This workflow looks for the pressure that brings the change in volume per atom of KLaZrTiO6 (P2/m) to -0.911 %, with a tolerance of 0.100 %. The calculations use PET-OMat-S in UPET. Runs are available only at the following settings: 1.5, 3, 4.5 and 6 GPa.

Starting at 3 GPa, the calculation returns -1.792 %.

This is below the target, and a single run does not show which way to move, so a second run is made at 6 GPa. It gives -3.464 %.

A linear estimate from the last two results places the target near 1.4 GPa. The next run is therefore at 1.5 GPa, the closest setting available, and it gives -0.916 %.

The search is complete after three runs, because this value is within the tolerance.